Among 9 crystals of space group P6/mmm, we search for a density of states near the Fermi level of 0.424 states/eV per atom, with a tolerance of 0.020 states/eV per atom. The density of states near the Fermi level is calculated for one candidate after another, with LDA in VASP 6.6.1. Earlier calculations give the mean nearest-neighbour distance for each candidate. They are listed in the table below.

```
candidate	mean nearest-neighbour distance (Å)
VB2	1.8964
SrGe2	2.7943
TaB2	1.9863
BaAs2	2.9049
Zn3Tl2TeN2	2.2857
CoPb	2.6241
NbB2	1.9902
LaPt5	2.7409
SrGa2	2.7534
```

For crystals of space group P6/mmm, earlier results show that the mean nearest-neighbour distance and the density of states near the Fermi level mostly rise together. So a larger mean nearest-neighbour distance points to a higher density of states near the Fermi level. I chose candidates with this in mind.

1. We start with TaB2. The result is 0.324 states/eV per atom.
2. Since the result is too low, we look for a larger mean nearest-neighbour distance. Zn3Tl2TeN2 has 2.2857 Å. Its result is 0.103 states/eV per atom.
3. Zn3Tl2TeN2 did not behave as expected. Its result is further from the target. This shows that mean nearest-neighbour distance is not the only factor. We keep searching. Since the result is too low, we look for a larger mean nearest-neighbour distance. BaAs2 has 2.9049 Å. Its result is 0.455 states/eV per atom.
4. We draw a straight line through the last two results. It meets the target at a mean nearest-neighbour distance of about 2.8504 Å. The nearest remaining crystal is SrGe2 (2.7943 Å). Its result is 0.422 states/eV per atom.

This is within the tolerance of the target. So this is the crystal we were looking for.